The lattice parameter a of Ga6Se7 (P2_1/m) depends on the pressure. The aim is a value of 8.6113 Å, within 0.0200 Å. The runs use PBEsol in GPAW. Calculations are available only at 0, 2, 4 and 8 GPa.

At 0 GPa, the first run gives 8.7852 Å. A result that is too high calls for a change of setting. The change is chosen because pressure usually shortens the lattice parameters. 2 GPa is taken next. It yields 8.6837 Å. The straight line through the last two points gives 3.4 GPa. The nearest possible setting is 4 GPa. There the value is 8.6034 Å. With 8.6034 Å, the run at 4 GPa is within the tolerance. The search ends here.